For ScAlO3 (R32), the question is which strain along [0001] under uniaxial stress gives a transverse strain of 0.479 % within 0.050 %. Each run is a PET-OMAD-S+D3(BJ) calculation in UPET 0.3.1. The entries for this crystal cover -2, -1, +1 and +2 % and no other settings.

Starting at +1 %, the run gives -0.259 %.

The last result is too low. As a crystal that is stretched in one direction usually shrinks across it, the next candidate is -2 %, whose run gives 0.462 %. The result meets the target of 0.479 % within the tolerance. The search is complete.